Crystals that contain nitrogen screened for band gap

Which of 10 crystals that contain nitrogen has a band gap of 1.21 eV, within 0.05 eV? The band gap is calculated with LDA in FLEUR, one candidate at a time. Structure relaxation was done separately, with PBEsol. The following table gives the mean atomic mass, known in advance, for all candidates:

<table>
<tr><th>candidate</th><th>mean atomic mass (u)</th></tr>
<tr><td>ZrNbCN (P4/nmm)</td><td>52.54</td></tr>
<tr><td>TiTa3N4 (P-6m2)</td><td>80.84</td></tr>
<tr><td>YInN2 (P3m1)</td><td>57.94</td></tr>
<tr><td>AlBN2 (P3m1)</td><td>16.45</td></tr>
<tr><td>InAlN2 (Cm)</td><td>42.45</td></tr>
<tr><td>RbTiCuN2 (P-4m2)</td><td>44.98</td></tr>
<tr><td>ZrVN2 (P4/mmm)</td><td>42.55</td></tr>
<tr><td>GaB2PN2 (I-4m2)</td><td>25.06</td></tr>
<tr><td>NbMoCN (P4/mmm)</td><td>53.72</td></tr>
<tr><td>Ti2NbMoN4 (P2/m)</td><td>42.58</td></tr>
</table>

Among crystals that contain nitrogen, those with a higher mean atomic mass mostly have a smaller band gap. We use this trend to choose the next candidate. NbMoCN is calculated first and gives 0.00 eV. This is too low. The next candidate should have a lower mean atomic mass. InAlN2, at 42.45 u, gives 1.23 eV. Its result meets the target of 1.21 eV. This crystal is the answer.